Among 9 crystals of space group P4/mmm, one with a mean nearest-neighbour distance of 2.8229 Å (tolerance 0.0300 Å) is sought. Each candidate is calculated in turn with MACE-MPA-0 in MACE. Known mean atomic mass of each candidate:

| candidate | mean atomic mass (u) |
|---|---|
| LiAgBrCl | 57.5 |
| Mn2TeSe | 79.1 |
| NaTi2BiO6 | 42.4 |
| KYCo2O6 | 34.2 |
| ZrTi3N4 | 36.4 |
| BaSrO2 | 64.2 |
| La2AlCoO6 | 46.0 |
| Sr2ZrPbO6 | 57.0 |
| TaCrN2 | 65.2 |

Guide: for crystals of space group P4/mmm, earlier results show a larger mean nearest-neighbour distance mostly where the mean atomic mass is higher. The first candidate is BaSrO2, with a mean nearest-neighbour distance of 2.7003 Å. The result is too low. TaCrN2, with the higher mean atomic mass of 65.2 u, follows and gives 2.1176 Å. The result for TaCrN2 moved away from the target, against the rule of thumb, so mean atomic mass is not all that counts. The search continues. Since the result falls short, the next pick has a higher mean atomic mass: Mn2TeSe at 79.1 u, yielding 2.8046 Å. This matches 2.8229 Å within the tolerance, so this crystal is the one looked for.